Which of 11 crystals that contain germanium has a band gap of 3.04 eV, to within 0.10 eV? Calculations with LDA in GPAW, one candidate at a time, answer this. The geometries used here come from an earlier relaxation with PBE. Below, each candidate is listed with its known mean atomic mass.

```
candidate       structure  mean atomic mass (u)
HfGeO4             I4_1/a                    53
Co5Si3Ge2          P4/mmm                    52
YGeSbS4             I-4m2                    59
GePbO2             Cmc2_1                    78
Cd2SiGeO6              R3                    42
Ge7C                P-43m                    65
HfSiGe               Fdd2                    93
Ge3Sn                C2/m                    84
SiGeSn                 Pm                    73
GeO2               P3_221                    35
Ge6Sn3Te3Se2S4         Cm                    81
```

For crystals that contain germanium, previous results suggest that the band gap is usually smaller when the mean atomic mass is higher. This steers the search.

A first calculation, for Ge6Sn3Te3Se2S4, yields a band gap of 0.35 eV. The result is too low. Choosing a lower mean atomic mass, we take Cd2SiGeO6, whose mean atomic mass is 42 u, and get 1.69 eV. Too low, then, so we look for a lower mean atomic mass and pick GeO2 (35 u). The result is 3.09 eV. With 3.09 eV, GeO2 meets the target of 3.04 eV, after three runs in total.